Which of 11 crystals that contain indium has a maximum zone-centre phonon frequency without LO shift of 678.59 cm⁻¹, within 20.00 cm⁻¹? The maximum zone-centre phonon frequency without LO shift is calculated for one candidate at a time with MACE-MPA-0 in MACE.

The table below lists the bulk modulus of each candidate, as known from earlier calculations.

| candidate | structure | bulk modulus (GPa) |
|---|---|---|
| LuIn3 | Cu3Au type | 55 |
| In2Ni | I4/mcm | 72 |
| In3SbAs2 | I-4m2 | 47 |
| ScIn3O6 | R3 | 156 |
| Ga2In2SbP3 | Amm2 | 62 |
| InAg5SbO6 | P312 | 111 |
| Sc3InO6 | R-3 | 164 |
| ScAlIn2N4 | I-4 | 126 |
| La2ScInO6 | P2_1/c | 150 |
| AlIn2As2P | P3m1 | 62 |
| GaIn2Sb3 | P3m1 | 43 |

Earlier results for crystals that contain indium show that those with a higher bulk modulus mostly have a higher maximum zone-centre phonon frequency without LO shift. This trend guides the choice of the next candidate.

For LuIn3, the first candidate, the calculation yields 125.86 cm⁻¹.

Too low a result points to a crystal with a higher bulk modulus. The choice is Sc3InO6, with 164 GPa. It yields 667.04 cm⁻¹.

This lies within the tolerance. This crystal is the one that was sought.